A target substitution energy and where to find it among bismuth-doped crystals that contain sulfur

Here 10 bismuth-doped crystals that contain sulfur are checked one at a time for a substitution energy of 2.4 eV, to within 0.1 eV, using PBE+D3(BJ) in the unnamed code.

From earlier calculations, we already know the change in volume per atom of every candidate. The table lists them.

| candidate | crystal structure | defect | change in volume (%) |
|---|---|---|---|
| In4Se3S | P3m1 | Bi-doped, cell of 32 atoms | 1.26 |
| Pt5Se8S2 | P-3m1 | Bi-doped, cell of 60 atoms | 1.22 |
| NbWSeS3 | P3m1 | Bi-doped, cell of 24 atoms | 3.84 |
| Mo4Te3Se2S3 | Cm | Bi-doped, cell of 24 atoms | -0.22 |
| InSbTe2S | R3m | Bi-doped, cell of 35 atoms | 0.20 |
| WSeS | P-6m2 | Bi-doped, cell of 24 atoms | 2.39 |
| NbWMo2S8 | Cm | Bi-doped, cell of 24 atoms | 3.71 |
| WMo3Se3S5 | Pm | Bi-doped, cell of 24 atoms | 2.00 |
| Zr3Te5S | P3m1 | Bi-doped, cell of 36 atoms | -0.52 |
| In4TeSeS2 | P3m1 | Bi-doped, cell of 32 atoms | 1.08 |

Among bismuth-doped crystals that contain sulfur, a larger change in volume per atom has mostly gone with a higher substitution energy in earlier results. That guides the choice here.

First up is Bi-doped Zr3Te5S, with a substitution energy of 1.3 eV. The result is too low. We move to Bi-doped In4TeSeS2, whose change in volume per atom is larger at 1.08 %, and get 2.0 eV. The linear estimate is a change in volume per atom of about 1.99 %. Bi-doped WMo3Se3S5, whose change in volume per atom is 2.00 %, comes nearest and gives 2.0 eV. That is too low, so next is a crystal with a larger change in volume per atom. This is Bi-doped WSeS, at 2.39 %, and it gives 2.4 eV. That matches 2.4 eV within the tolerance, so this is our crystal.